On finding a specified effective electron mass among crystals of space group P3m1

One of 14 crystals of space group P3m1 is to be identified whose effective electron mass comes to 0.98 mₑ, within 0.03 mₑ. The candidates are calculated in turn with SCAN in GPAW. All calculations use structures relaxed beforehand with PBEsol. For each candidate, the table below gives the band gap obtained in previous calculations.

| candidate | band gap (eV) |
|---|---|
| LaLuO3 | 4.5 |
| YAlN2 | 2.2 |
| GaBP2 | 0.6 |
| Al3As2P | 1.7 |
| Al3P2N | 0.5 |
| Al2InAs2P | 1.2 |
| BeCdSeS | 1.5 |
| Zn3BeS4 | 3.2 |
| LaScO3 | 4.0 |
| Al2GaBN4 | 4.0 |
| Zn4TeSeS2 | 0.7 |
| ScGaN2 | 2.6 |
| ZnCdHgTe3 | 0.3 |
| MgZnSe2 | 2.2 |

Within crystals of space group P3m1, those with a larger band gap have in earlier results mostly shown a larger effective electron mass. The next candidate is chosen with this in mind.

The search begins with Zn3BeS4. Its effective electron mass is 0.24 mₑ.

The value lies below the target. Choosing a larger band gap, the next candidate is LaLuO3 at 4.5 eV, giving 1.10 mₑ.

The result exceeds the target. The next candidate is therefore LaScO3, whose band gap is smaller at 4.0 eV. Its result is 1.00 mₑ.

The crystal thus meets the target of 0.98 mₑ, and no further candidate is examined.